Finding a crystal with a chosen bulk modulus among crystals of space group P-43m

Among 8 crystals of space group P-43m, one with a bulk modulus of 61 GPa is wanted. Results within 4 GPa count as a match. The bulk modulus comes from GFN1-xTB calculations in tblite 0.8.0, done for one candidate after another. The next table shows one value per candidate. It is the mean nearest-neighbour distance, taken from earlier calculations.

```
candidate,mean nearest-neighbour distance (Å)
In4As3P,2.601
B4AsP3,1.992
Ga4AsP3,2.451
Ga3InAs4,2.491
In4AsP3,2.590
Al4AsP3,2.398
Ti3SiC4,1.922
B4SbP3,2.022
```

Among crystals of space group P-43m, a larger mean nearest-neighbour distance mostly goes with a lower bulk modulus. This is known from earlier results. It helps us choose the next candidate.

For the first run, I chose Ti3SiC4. Its calculated bulk modulus is 173 GPa. Since the value is too high, the search moves to a larger mean nearest-neighbour distance. The next candidate is In4AsP3, with 2.590 Å. It gives 64 GPa. The target of 61 GPa is met within the tolerance. The search over crystals took two runs.